The task: find one of 9 crystals of space group Fddd whose minimum direct gap is 2.32 eV, within 0.03 eV. We calculate candidates one by one with PBE in Quantum ESPRESSO.

We already know the volume per atom of every candidate from earlier calculations. Here they are.

| candidate | volume per atom (Å³) |
|---|---|
| YHO | 14.220 |
| Rb2TaAgS4 | 31.462 |
| K2TaAgS4 | 29.155 |
| Cs2TaAgS4 | 34.443 |
| ScHO | 11.352 |
| Cr2SiO4 | 11.323 |
| InHO | 12.265 |
| LaHO | 17.581 |
| NaH2N | 12.817 |

The choice follows a trend from earlier results for crystals of space group Fddd: a larger volume per atom mostly comes with a larger minimum direct gap. First we calculate Rb2TaAgS4. We get 2.55 eV. Too high. K2TaAgS4 has a smaller volume per atom, 29.155 Å³. Its result is 2.48 eV. We need a lower value, so we move to a smaller volume per atom. LaHO has 17.581 Å³ and gives 2.37 eV. A straight line through the two latest results points to a volume per atom near 12.320 Å³. The remaining candidate closest to this is InHO (12.265 Å³). The calculation yields 2.31 eV. This is the crystal we are looking for, so the search ends.